I look among 10 crystals of space group P6_3/mmc for one with a density of states near the Fermi level of 0.38 states/eV per atom within 0.02 states/eV per atom, calculating each candidate in turn with r2SCAN+D3(BJ) in GPAW. I already have the mean atomic mass for every candidate, as listed here.

```
candidate  mean atomic mass (u)
MoN                       54.98
BiS2                      91.03
GeS2                      45.58
TaSe2                    112.96
TiS2                      37.33
TiSe2                     68.60
GaS                       50.89
TiTe2                    101.02
NbS2                      52.34
BiI                      167.94
```

Earlier results for crystals of space group P6_3/mmc show that those with a higher mean atomic mass mostly have a higher density of states near the Fermi level. I used this to choose among the candidates.

Starting with NbS2, I obtain a density of states near the Fermi level of 0.89 states/eV per atom.

That is too high, so I take a crystal with a lower mean atomic mass next: TiS2, with 37.33 u. It gives 0.25 states/eV per atom.

From a straight line through the last two points, the target should lie at a mean atomic mass of about 40.38 u. Among the remaining crystals, GeS2 at 45.58 u is closest. It gives 0.37 states/eV per atom.

So this crystal is the one I was looking for, found after three runs.